This search looks for the share of Al replaced by Ga that gives AlH3 (Fd-3m) a formation energy of -0.058 eV/atom, allowing 0.010 eV/atom. All runs are done in VASP with r2SCAN. Runs are possible only at the following settings: 0, 25, 50, 75 and 100 %.

The first run, at 50 %, gives 0.090 eV/atom. The result exceeds the target, and one run gives no direction. The second run, at 25 %, yields 0.017 eV/atom.

The last step moved the value in the right direction but not far enough. The next run goes further, to 0 %, and gives -0.063 eV/atom. This meets the target of -0.058 eV/atom within the tolerance, and the search is complete after three runs.